One candidate at a time, the maximum zone-centre phonon frequency without LO shift of 9 crystals of space group P6_3/m is calculated with PBE in VASP 6.6.1 until one comes to 171 cm⁻¹ within 40 cm⁻¹.

The table gives the known mean atomic mass for every candidate.

```
candidate  mean atomic mass (u)
LaCl3                        61
Sn3N4                        59
LaI3                        130
SiAs2O7                      29
NaMo3S3                      58
Si3N4                        20
Ge3N4                        39
SiP2O7                       20
SiSb2O7                      38
```

In crystals of space group P6_3/m, as earlier results show, a lower maximum zone-centre phonon frequency without LO shift mostly accompanies a higher mean atomic mass. The search uses this as a guide.

A first calculation, for SiP2O7, gives 1232 cm⁻¹. Above target. Next is LaI3, whose mean atomic mass is higher, at 130 u. It returns 119 cm⁻¹. The result falls short, so a lower mean atomic mass is tried: LaCl3, at 61 u, gives 240 cm⁻¹. Search closed without a match. On the results so far and the rule guiding the search, the wanted crystal should have a mean atomic mass between 61 u and 130 u, but none of the untried candidates falls within that range. The nearest result was that of LaI3, at 119 cm⁻¹.